# Locating the pressure at which BaMnSb2 (I4/mmm) attains a prescribed lattice parameter a

We ask what pressure brings the lattice parameter a of BaMnSb2 (I4/mmm) to 4.387 Å, allowing a deviation of 0.004 Å. The answer is sought through calculations with WC in SIESTA 5.4.2. It should be kept in mind that the available settings are restricted to 0, 1, 2, 3 and 4 GPa, and no calculation can be performed between or beyond them.

The search opens with a run at 0 GPa, which gives 4.414 Å. It is known that pressure usually shortens the lattice parameters. With the current value too high, this fixes the side on which the search must continue, and the run with 2 GPa returned 4.366 Å. Drawing a straight line through the last two points, one expects the target near 1.1 GPa. The run at 1 GPa, the nearest setting to this, yields 4.388 Å. With this value inside the tolerance, the search comes to an end.